# Screening crystals of space group P4/mmm for a target density

Which of 12 crystals of space group P4/mmm has a density of 10.26 g/cm³, within 0.10 g/cm³? The density is calculated for one candidate at a time, with SevenNet-0 in SevenNet 0.13.0. For each candidate, the known mean atomic mass is shown in the table.

```
candidate	mean atomic mass (u)
Zr2CN	52.12
Al4Ni3Ag	48.98
NiRuSi4	45.35
Y2VCrO6	37.67
Ca2TaFeO6	41.29
Sr2ZrIrO6	55.47
Ca2NbBiO6	47.80
HfTiAsC	78.32
TiTaCo6	72.80
Ba2NbInO6	57.84
Cs2BaV4O12	42.05
TiGa	58.80
```

For crystals of space group P4/mmm, earlier results link the mean atomic mass and the density. A higher mean atomic mass mostly means a higher density. The choice of candidates follows this rule.

First, Ca2TaFeO6 is calculated. The result is 5.44 g/cm³.

Since the value is too low, we move to a higher mean atomic mass. The candidate is TiTaCo6 (72.80 u), which gives 10.22 g/cm³.

This is the crystal we were looking for. No more candidates are needed.